Locating the pressure that yields a desired density for Si3C (R3m)

At which pressure does the density of Si3C (R3m) reach 2.877 g/cm³, within 0.030 g/cm³? We answer this with PBE calculations in the unnamed code. Calculations are available only at 0, 5, 10, 15 and 20 GPa.

The search begins at 0 GPa, with a result of 2.696 g/cm³.

5 GPa is chosen next because the value is too low and pressure raises the density. This run gives 2.875 g/cm³. The result is close enough to the target of 2.877 g/cm³, so no further runs are needed.